I went looking among 9 films with (100) faces for one with an electron affinity of 4.1 eV (tolerance 0.1 eV), running SIESTA 5.4.2 with PBEsol on one candidate after another. Before these calculations I had relaxed the crystal structures with HSE06.

From earlier calculations, the band gap of each candidate is already known:

| candidate | crystal structure | film | band gap (eV) |
|---|---|---|---|
| MgSn2Pb2Se5(100) | Imm2 | 8.3 Å | 1.1 |
| Zn3Hg2Se5(100) | Imm2 | 8.2 Å | 1.4 |
| Sr2MgSb2(100) | Cmc2_1 | 9.5 Å | 0.7 |
| CdAg2SiTe4(100) | I-42m | 15.7 Å | 0.8 |
| GaAg2BS4(100) | I-4 | 8.2 Å | 1.7 |
| LaZnPO(100) | P4/nmm | 6.0 Å | 0.8 |
| InAg2BS4(100) | I-4 | 5.5 Å | 1.3 |
| Ag2SiSe3(100) | Cmc2_1 | 12.0 Å | 1.2 |
| BaY2NiO5(100) | Immm | 7.5 Å | 0.5 |

I chose with one rule in mind: for films with (100) faces, earlier results show the band gap and the electron affinity mostly rise together, so a larger band gap points to a larger electron affinity.

I started with BaY2NiO5(100), whose electron affinity came out at 2.7 eV.

Too low. Next I took Ag2SiSe3(100), whose band gap is larger (1.2 eV), and got 4.1 eV.

So this is the crystal I was looking for, and I stopped after two runs.